Which of 12 crystals of space group Imma has a formation energy of −2.17 eV/atom, within 0.08 eV/atom? The formation energy was calculated with LDA in VASP, one candidate at a time.

For reference, here is the volume per atom of every candidate, taken from previous calculations.

| candidate | volume per atom (Å³) |
|---|---|
| NaAlH2CO5 | 9.3 |
| LiAlH2CO5 | 8.7 |
| MgPtPb | 19.8 |
| ScAlN2 | 9.6 |
| CdPtPb | 20.7 |
| AlPtPb | 18.9 |
| AgPtPb | 19.2 |
| ScZnAlO4 | 10.3 |
| MgCuAg | 15.7 |
| MgCuHg | 17.1 |
| HgPtPb | 21.3 |
| GeSnTe2 | 28.0 |

Earlier data on crystals of space group Imma point the way here. Those with a larger volume per atom mostly show a higher formation energy. The search begins with CdPtPb, which gives −0.16 eV/atom. Too high, so we looked for a smaller volume per atom. The choice is ScAlN2, whose volume per atom is 9.6 Å³, and the result is −1.85 eV/atom. That is too high, so a crystal with a smaller volume per atom comes next: LiAlH2CO5, with a volume per atom of 8.7 Å³. It gives −2.18 eV/atom. The search is finished: this is the crystal that was sought, found after three runs.